**A survey of crystals that contain selenium for a chosen band gap**

Calculations with mBJ in VASP are used to identify which of 8 crystals that contain selenium reaches a band gap of 1.364 eV, within 0.100 eV, by taking the candidates one at a time. The structures used here were not relaxed with the same method but had been relaxed beforehand with r2SCAN.

The following table gives the known mean atomic mass of each candidate.

| candidate | structure | mean atomic mass (u) |
|---|---|---|
| CdSe3C | R-3c | 72 |
| Zn3CdHg2Se3S3 | Cm | 87 |
| GaIn3Te2Se2 | F222 | 103 |
| Zn5SeS4 | Imm2 | 53 |
| K6ZnSe4 | P6_3mc | 56 |
| Zn3CdHg2Se6 | Cm | 99 |
| GeSn3Se4 | I4/mmm | 93 |
| MgZn2SeS2 | I-4m2 | 50 |

The choice of candidates is guided by what earlier results show for crystals that contain selenium, namely that those with a higher mean atomic mass mostly have a smaller band gap. For the first candidate, Zn5SeS4, the band gap is found to be 3.342 eV. Since the value lies above the target, we turn to a crystal with a higher mean atomic mass, namely Zn3CdHg2Se3S3 with 87 u, and obtain 1.310 eV. With that, the search is over, since this crystal matches the target within the tolerance after two runs.